The aim of this search is to find the strain along [1-100] under uniaxial stress at which the volume per atom of CsRbZrF6 (P-3m1) reaches 18.454 Å³, within 0.009 Å³. Each setting is checked by a calculation with r2SCAN in VASP. Calculations are limited to a fixed set of settings, namely -1.5, -0.75, 0, +0.75 and +1.5 %.

At -1.5 %, the starting point, the result is 18.340 Å³. The latest result is too low. The next setting is taken from the side indicated by the fact that stretching a crystal usually gives it more volume, so the search proceeds to 0 %, where the value is 18.425 Å³. From the last two points, a linear estimate places the target at roughly +0.51 %. The run at +0.75 %, the closest setting on offer, returns 18.472 Å³. Because the results for the neighbouring settings 0 % and +0.75 % bracket the target of 18.454 Å³ without either lying within the tolerance, no setting is selected. The nearer one is +0.75 %, which gives 18.472 Å³. A straight line through both results meets the target at approximately +0.46 %.

The table below lists every run described above, in the order in which it was made.

| strain (%) | volume per atom (Å³) |
|---|---|
| -1.5 | 18.340 |
| 0 | 18.425 |
| 0.75 | 18.472 |